Searching among crystals of space group R3m for a target minimum direct gap

Among 12 crystals of space group R3m, we look for a minimum direct gap of 0.29 eV, within 0.07 eV, by computing one candidate at a time with LDA in CP2K 2026.2.

The following table collects the volume per atom of each candidate as obtained in earlier calculations.

| candidate | volume per atom (Å³) |
|---|---|
| AlBAs2 | 17.678 |
| MgHgTe2 | 33.484 |
| In4TeSe2S | 28.744 |
| GeBi2Te2Se2 | 28.229 |
| Al2O3 | 8.814 |
| B5Sb2P3 | 13.714 |
| YSc3InN5 | 11.778 |
| Mg2Zn5O7 | 11.578 |
| Al4As3P | 21.723 |
| BiSbTe2S | 29.310 |
| YBiSe2S | 25.812 |
| Cd2SnPb2S5 | 22.214 |

The choice of candidates follows a trend seen in earlier results for crystals of space group R3m. In these, a larger volume per atom usually comes with a smaller minimum direct gap.

1. Cd2SnPb2S5 comes first, with a calculated minimum direct gap of 0.47 eV.
2. This is too high, so we turn to a crystal with a larger volume per atom: YBiSe2S, with a volume per atom of 25.812 Å³, gives 1.06 eV.
3. YBiSe2S departs from the expected trend and moves the value away from the target. Other factors than the volume per atom play a role, and the search continues. Since the result is too high, the next candidate has a larger volume per atom. BiSbTe2S (29.310 Å³) gives 0.24 eV.

This crystal is therefore the one we look for, and the search ends.